Among 15 crystals that contain cadmium, one was sought whose effective electron mass came to 0.19 mₑ, to within 0.01 mₑ. The candidates were calculated one by one with LDA, using SIESTA.

Values of the minimum direct gap, known for each candidate from earlier work, are given in the table below.

| candidate | structure | minimum direct gap (eV) |
|---|---|---|
| BaCdW2O8 | I-4 | 2.701 |
| Mg2ZnCdS4 | Cm | 2.222 |
| Cd5TeSe2S2 | Imm2 | 0.338 |
| ZnCd2HgS4 | Pm | 0.864 |
| Cd4TeSe2S | Cm | 0.455 |
| Li6CdCl8 | Fm-3m | 4.108 |
| Cd4TeS3 | Cm | 0.424 |
| Cd2SiGeO6 | R3 | 2.263 |
| Cd2SnPb2S5 | R3m | 0.582 |
| Mg4CdSe2S3 | R3m | 2.234 |
| Sc2Cd3O6 | R3m | 0.987 |
| CdZnS2 | P6_3mc | 1.444 |
| Zn3CdCl8 | R-3m | 4.041 |
| ZnCd3Se4 | Cm | 0.652 |
| MgZn3Cd3Se7 | R3m | 0.876 |

In choosing among the candidates, use was made of earlier results for crystals that contain cadmium: those with a larger minimum direct gap had mostly shown a larger effective electron mass.

For Li6CdCl8, the first candidate, the effective electron mass was 0.41 mₑ. This was too high, so a crystal with a smaller minimum direct gap was taken next: BaCdW2O8, whose minimum direct gap was 2.701 eV. It gave 0.80 mₑ. Contrary to the rule of thumb, BaCdW2O8 gave a value further from the target. The minimum direct gap was thus not the only factor, and the search continued. As the value was above the target, Cd5TeSe2S2 was calculated next, having a smaller minimum direct gap, 0.338 eV. It gave 0.06 mₑ. A straight line through the last two results put the target at a minimum direct gap of about 0.753 eV. Of the candidates left, ZnCd3Se4 came nearest, at 0.652 eV, and it gave 0.06 mₑ. Since the result was too low, the search moved to CdZnS2, a crystal with a larger minimum direct gap of 1.444 eV. Its value was 0.14 mₑ. By a linear estimate through the last two results, the target lay at a minimum direct gap of about 1.939 eV. Of those not yet calculated, Mg2ZnCdS4, at 2.222 eV, came closest. It gave 0.19 mₑ. This crystal was therefore the one sought, and the search ended after six runs.